For KZnSb (P-6m2), we look for the biaxial strain in the (0001) plane at which the minimum direct gap comes to 1.13 eV within 0.04 eV. All runs use TASK and are done in GPAW 26.7.0. We took structures that had already been relaxed with PBEsol. Runs can be done at 0, +1.5, +3 and +4.5 %, but not at any setting in between or beyond.

At 0 %, the first result is 1.63 eV. Starting at one end of the range gave a value above what we want. From here the search can only go one way, so we try +1.5 %. The result is 1.42 eV. A straight line through the last two runs reaches the target at about +3.6 %. The nearest available setting is +3 %, which gives 1.21 eV. We are getting closer but are not there yet. A run further on, at +4.5 %, gives 1.01 eV. No setting hits the target. The target of 1.13 eV lies between the results for +3 % and +4.5 %, which are neighbouring settings, but neither is close enough. The nearest is +3 % with 1.21 eV. A straight line between the two results reaches the target at about +3.6 %.